We next determine the pressure that gives MgPbF6 (P4/mmm) a lattice parameter a of 4.1451 Å, within 0.0050 Å, through a series of r2SCAN calculations in VASP. Runs are available at 0, 1.5, 3, 4.5 and 6 GPa and at no other settings.

Our first calculation was done at 0 GPa. It yields 4.1718 Å.

The value so far is too high. Since pressure usually shortens the lattice parameters, the next run moved to 1.5 GPa, which gave 4.1453 Å.

This is close enough to 4.1451 Å to satisfy the tolerance, and the search stops at this point.